Search over pressure for a chosen lattice parameter c of TiSi (Cmmm)

The question here is which pressure brings the lattice parameter c of TiSi (Cmmm) to 3.787 Å, within 0.002 Å. I ran PBE in ABINIT to find it. The available runs cover 0, 2.5, 5 and 7.5 GPa and nothing in between.

Starting at 0 GPa, I obtain 3.811 Å. At this point the value was too high, and it is known that pressure usually shortens the lattice parameters. Following that, I tried 2.5 GPa, which gave 3.799 Å. Drawing a straight line through the last two results puts the target at about 5.0 GPa. At 5 GPa, the nearest setting I can use, the result is 3.787 Å. This result meets the target within the tolerance, and three runs were enough.